For Zr4HfTiN6 (Cm), which share of N replaced by Se brings the lattice parameter a to 12.145 Å? We accept a result within 0.040 Å. Calculations are done with PBE, using the unnamed code. The setting is limited to a fixed set. It can take 0, 5.56, 8.33 and 16.67 %, and nothing in between.

The search begins at 5.56 %, where the value is 12.372 Å.

This is too high. One run does not show which way to go. So a second run is made at 0 %. It gives 12.159 Å. This meets the target of 12.145 Å. The search took two runs.